For Cs2SnCl6 (Fm-3m) I look for the pressure at which the volume per atom comes to 26.8 Å³, within 0.3 Å³, using PET-OMAD-S calculations in UPET 0.3.1. The runs I have available cover 0, 1.5, 3, 4.5 and 6 GPa and nothing in between.

The first run, at 0 GPa, gives 30.8 Å³.
Since the value is too high and pressure lowers the volume per atom, I shift to 3 GPa. The result there is 26.2 Å³.
Since the results at 0 GPa and 3 GPa bracket the target, the next run is at 1.5 GPa, between them. This gives 27.8 Å³.
No available setting works here. The target of 26.8 Å³ falls between the results of the neighbours 1.5 GPa and 3 GPa, and neither is within the tolerance. The closest is 3 GPa at 26.2 Å³. Interpolating linearly, I would expect the target at roughly 2.4 GPa.

Here I summarise all of the runs above, keeping the order in which I made them.

```
pressure (GPa)  volume per atom (Å³)
0                               30.8
3                               26.2
1.5                             27.8
```